We look for an electron affinity of 4.705 eV, within 0.040 eV, among 10 films with (11-20) faces. Each candidate gets its own PBE+D3(BJ) calculation in CP2K 2026.2. The crystal structures were relaxed beforehand with PBEsol. The table lists the band gap of each candidate from earlier calculations.

| candidate | crystal structure | film | band gap (eV) |
|---|---|---|---|
| Al3P2N(11-20) | P3m1 | 3.6 Å | 1.8 |
| LaZnAgAs2(11-20) | P3m1 | 4.3 Å | 1.0 |
| Cd2HgSeS2(11-20) | P3m1 | 8.4 Å | 1.3 |
| Zn3TeSeS(11-20) | P3m1 | 8.1 Å | 2.0 |
| GaIn2As3(11-20) | P3m1 | 8.4 Å | 1.0 |
| Mg2AsI(11-20) | R3m | 8.8 Å | 1.4 |
| Si2GeC(11-20) | R3m | 3.4 Å | 0.6 |
| ZnSiP2(11-20) | P3m1 | 7.5 Å | 0.5 |
| Hg2SeS(11-20) | P3m1 | 4.3 Å | 1.5 |
| InCuSe2(11-20) | P3m1 | 6.1 Å | 0.6 |

The choice is guided by earlier results. For films with (11-20) faces, a larger band gap mostly means a smaller electron affinity.

1. The search begins with Hg2SeS(11-20). The result is 3.945 eV.
2. Below target. We move to a smaller band gap and calculate Si2GeC(11-20), at 0.6 eV. This gives 4.228 eV.
3. Since the result is too low, the next choice is ZnSiP2(11-20), with a smaller band gap of 0.5 eV. The calculation gives 4.695 eV.

The result matches the target within the tolerance. The search ends with this crystal after three runs.